Fermi velocity of TlSe (P6_3/mmc) as a function of biaxial strain in the (0001) plane

The question is which biaxial strain in the (0001) plane brings the Fermi velocity of TlSe (P6_3/mmc) to 5.674 ×10⁵ m/s, with a tolerance of 0.005 ×10⁵ m/s. It is answered with r2SCAN calculations in VASP. Results can be obtained for -0.5, 0, +0.5 and +1 %, and for no setting in between or beyond.

A first run at 0 % yields 5.713 ×10⁵ m/s.

A second run at +0.5 % is needed to establish the direction, since the first value is too high. It gives 5.671 ×10⁵ m/s. This run is within the tolerance. No further settings are tried.